# A target minimum direct gap among crystals that contain selenium

The target is a minimum direct gap of 0.411 eV, with a tolerance of 0.090 eV. We compute candidates from 10 crystals that contain selenium one after the other, using PBEsol in Elk.

The candidates and their known mean atomic mass are:

```
candidate      structure  mean atomic mass (u)
KLiSe             P4/nmm                  41.7
Mg2Zn2SeS3          P3m1                  44.3
Cd3SeS2            I-4m2                  80.1
Mg2Zn3CdSe6         P3m1                  69.2
Cd5Se4S              R3m                  91.0
CdPbSe2             R-3m                 119.4
MgSnSe2             R-3m                  75.2
PbSe           rock salt                 143.1
NaYSe2              R-3m                  67.5
BeSe         zinc blende                  44.0
```

Among crystals that contain selenium, a higher mean atomic mass has mostly gone together with a smaller minimum direct gap in earlier results, and the search makes use of this.

1. The search opens with Mg2Zn3CdSe6. Its minimum direct gap is 1.060 eV.
2. This is too high, so we take a crystal with a higher mean atomic mass next: Cd3SeS2, whose mean atomic mass is 80.1 u. It gives 0.764 eV.
3. A straight line through the two latest results points to a mean atomic mass near 93.1 u. Of the candidates left, Cd5Se4S (91.0 u) fits best. It gives 0.492 eV.

This crystal is the one the search looks for, and the search ends after three runs.